The aim is to identify, among 15 crystals of 5 elements, a crystal with a formation energy within 0.0900 eV/atom of −1.1255 eV/atom. The formation energy is obtained with PBEsol in VASP for a single candidate at a time.

The volume per atom of each candidate, known from earlier calculations, is listed in the table below.

```
candidate               volume per atom (Å³)
LiZnPTe2Se2 (C2)                        27.1
Ta2BiPS4O4 (Cm)                         18.9
Y2Al3GaIn2O12 (R3)                      11.0
HfTiSiSnO8 (Pmmm)                       10.8
Mg2ZnCdTe2O2 (Pm)                       19.6
Sc2AlGaCd2O8 (Pm)                       12.0
HfTiZn2Cd2Pd2 (Pmm2)                    16.6
ScFeBiSbO6 (R3)                         13.1
La6Ag2SiGeS14 (P3)                      22.2
CsRbSnI2Br4 (I-4m2)                     37.2
Ba4ZrHfTi2O12 (I4/mmm)                  13.6
CaZrNbPbO6 (F-43m)                      13.4
NaAl2Ag3B2S8 (C2)                       18.5
Al3Ga2InAs2P4 (Cm)                      21.9
ZrHfPdPtSi2 (Pmc2_1)                    15.9
```

The selection is guided by a trend found earlier for crystals of 5 elements: those with a larger volume per atom tend to have a higher formation energy.

For NaAl2Ag3B2S8, the first candidate, the calculation yields −0.6120 eV/atom.

A smaller volume per atom is called for, as the last value was too high. For ZrHfPdPtSi2, with a volume per atom of 15.9 Å³, the calculation gives −1.1396 eV/atom.

Its value lies within the tolerance, and this crystal is accordingly the one that was sought. The search required two runs.